Looking for the strain along [110] under uniaxial stress that puts the minimum direct gap of Ba2TiSnO6 (P4/mmm) at 2.222 eV to within 0.010 eV, using r2SCAN calculations in VASP. The available settings are limited to 0, +1.5, +3 and +4.5 %, and the answer must be sought among these.

Run 1 at +3 % gives 2.311 eV.

Above target. A second run at 0 % should show the direction. It gives 2.480 eV.

The linear estimate says about +4.6 %. We ran the nearest available setting, +4.5 %, and got 2.219 eV.

Close enough to 2.222 eV, so we're done.